Ga2InAs3 (Imm2): the pressure that gives a density of 5.561 g/cm³ within 0.008 g/cm³ is sought. Each run uses PBEsol in the unnamed code. The grid of settings is fixed at 0, 0.5, 1, 1.5 and 2 GPa, so every run has to use one of these.

At 0.5 GPa the result is 5.481 g/cm³. As pressure raises the density, a value that is too low calls for a step toward 1 GPa. That run gives 5.522 g/cm³. Drawing a line through the last two results gives about 1.48 GPa. At 1.5 GPa the result is 5.562 g/cm³. The target is met within tolerance after three runs. No further runs.